# Choice of the strain along [010] under uniaxial stress for a wanted mean nearest-neighbour distance in CuSn4 (Ccce)

For CuSn4 (Ccce), a mean nearest-neighbour distance of 2.7580 Å is wanted, within 0.0005 Å. The strain along [010] under uniaxial stress that gives it is found from PBEsol calculations in SIESTA 5.4.2. Calculations can be carried out at -3, -2, -1 and 0 %, and at no other settings.

A first run at -3 % gives 2.7570 Å. The present value is too low. The side to search is set by a known relation: stretching a crystal usually moves its atoms apart. Accordingly -2 % is used. It yields 2.7582 Å. The tolerance is met, so no further runs are needed.